For TiSnS4 (single layer), at which share of S replaced by Se does the formation energy come to -0.908 eV/atom within 0.008 eV/atom? This is settled by PET-MAD-S 1.6 calculations in UPET 0.3.1. Worth bearing in mind that runs are limited to 0, 25, 50, 75 and 100 %.

At 75 % the calculation returns -0.849 eV/atom. That is too high, and one run does not show which way to go, so a second run is made at 100 %. It gives -0.804 eV/atom.

Drawing a straight line through the last two points puts the target near 42 %. We run the nearest available setting, 50 %, and get -0.892 eV/atom. Going the right way, though not yet far enough. At 25 % the result is -0.930 eV/atom. No setting hits the target. 25 % and 50 % are neighbours and -0.908 eV/atom lies between their results, but neither is within the tolerance. Closest is 50 % at -0.892 eV/atom. A straight line between the two reaches -0.908 eV/atom at about 39 %.